**Dependence of the net spin moment per atom of Fe5Ni4Pt3 (Pm) on share of Fe replaced by Mn**

The target is a net spin moment per atom of 1.685 μB ± 0.009 μB for Fe5Ni4Pt3 (Pm). The share of Fe replaced by Mn is varied, and each setting is evaluated with r2SCAN in VASP. The crystal structures used here had previously been relaxed with PBEsol. Runs can be carried out at 0, 40, 60 and 100 % and at no other settings.

The first setting tested was 40 %, giving 1.661 μB.
A value below the target was obtained, and one run alone gives no direction, so 0 % was tried next, with the result 1.581 μB.
From a straight line through the last two points, the target is expected at approximately 52 %, so the nearest available setting, 60 %, was used next, giving 1.704 μB.
No setting meets the target. The target of 1.685 μB lies between the results for the neighbouring settings 40 % and 60 %, but neither is within the tolerance. The closest result, 1.704 μB, was obtained with 60 %. Linear interpolation between the two results reaches the target at about 51 %.

All runs described above are listed in the following table in the order in which they were carried out.

| share replaced (%) | net moment per atom (μB) |
|---|---|
| 40 | 1.661 |
| 0 | 1.581 |
| 60 | 1.704 |